The aim is to find which of 13 films with (010) faces has an electron affinity of 1.973 eV, within 0.070 eV. The electron affinity is calculated for one candidate at a time, with PBEsol in GPAW 26.7.0. For each candidate, the band gap is available from earlier calculations. The table that follows gives these values.

| candidate | crystal structure | film | band gap (eV) |
|---|---|---|---|
| Cd2BiAs(010) | – | 8 Å, Bi at the surface | 0.3 |
| ScInN2(010) | Pmmn | 9.1 Å | 1.4 |
| Pb2TeS(010) | C2/m | 4.4 Å | 1.5 |
| Zn5Te4Se(010) | Cm | 8.5 Å | 1.8 |
| NaBiS2(010) | Fdd2 | 11.6 Å | 0.8 |
| Si2GeC(010) | Cm | 3.4 Å | 0.9 |
| ZnCd3Se4(010) | Cm | 10.5 Å | 1.5 |
| BaTiAg2Se4(010) | I222 | 3.7 Å | 1.4 |
| SiSn(010) | Amm2 | 8.4 Å, H-capped | 1.1 |
| Y3AlO6(010) | Cm | 5.2 Å | 2.7 |
| AlGa2SbAs2(010) | Imm2 | 8.3 Å | 0.7 |
| In3Sb2As(010) | Imm2 | 13.5 Å | 0.3 |
| SrCl2(010) | Pnnm | 16.6 Å | 4.9 |

Earlier results for films with (010) faces show that those with a larger band gap mostly have a smaller electron affinity. This guides the choice of candidates.

1. The first candidate is ScInN2(010). Its electron affinity comes out as 2.795 eV.
2. The result is above the target. The next candidate, Y3AlO6(010), has a larger band gap of 2.7 eV and gives 2.019 eV.

This value is within the tolerance. The search thus ends after two runs with this crystal.